A crystal with the chosen minimum direct gap among crystals of four elements

Among 10 crystals of four elements, which one reaches a minimum direct gap of 2.67 eV, to within 0.09 eV? Candidates are calculated one by one with r2SCAN in VASP. Below, the candidates are listed with their formation energy, taken from earlier calculations.

\begin{tabular}{lrr}
\hline
candidate & structure & formation energy (eV/atom) \\
\hline
In6SbAsP4 & C222 & -0.33 \\
MgZn2CdTe4 & P-4m2 & -0.67 \\
CdSiAsP & I2\_12\_12\_1 & -0.24 \\
HfAlIrRu & F-43m & -1.08 \\
Ge3Sn2Te4Se & Cm & -0.14 \\
In2BAsP2 & I-4m2 & -0.01 \\
Sc3Ge2N3O4 & I-4m2 & -1.77 \\
Ba3HfTi2O9 & Cmmm & -3.54 \\
Sr2VAlO6 & Fm-3m & -3.17 \\
SiSnPb2P4 & I-4 & 0.02 \\
\hline
\end{tabular}

Earlier results for crystals of four elements show that those with a higher formation energy mostly have a smaller minimum direct gap. This guides the choice of the next candidate.

The first candidate is Sr2VAlO6, and its minimum direct gap comes out as 1.61 eV.

That is too low, so the next candidate should have a lower formation energy: Ba3HfTi2O9, with -3.54 eV/atom. It gives 2.64 eV.

That matches the target of 2.67 eV, and the search stops after two runs.